For 11 crystals of four elements, the minimum direct gap is calculated successively with PBE in Quantum ESPRESSO until one is found with a value of 1.155 eV, within 0.090 eV. The table below lists the volume per atom of every candidate, taken from earlier calculations.

```
candidate          volume per atom (Å³)
K2InAgCl6 (Fm-3m)                28.895
Zr2Pt2SiGe (R3m)                 19.543
Ba6SiTeN2 (P-6m2)                33.106
RbLiSO (P3m1)                    23.465
Al2In2AsP3 (R3m)                 24.187
LaTaN2F2 (Cmc2_1)                14.984
TlBiSeS (C2/m)                   29.200
Mg2CdHgTe4 (Cm)                  35.549
CaSnB2O6 (R-3)                   11.335
LiAg2SbI6 (P4/m)                 38.443
Na2TaNbO6 (P4/m)                 12.248
```

Earlier results for crystals of four elements show that those with a larger volume per atom mostly have a smaller minimum direct gap, and this tendency guides the choice of candidates.

The first candidate is Ba6SiTeN2, and its minimum direct gap comes out at 0.445 eV. Because this value is below the target, the next calculation concerns K2InAgCl6, whose volume per atom is smaller, at 28.895 Å³. It returns 0.943 eV. As the result is too low, Al2In2AsP3 is chosen next, its volume per atom of 24.187 Å³ being smaller. It produces 1.213 eV. The result matches the target of 1.155 eV, so this crystal is the one sought, found after three runs.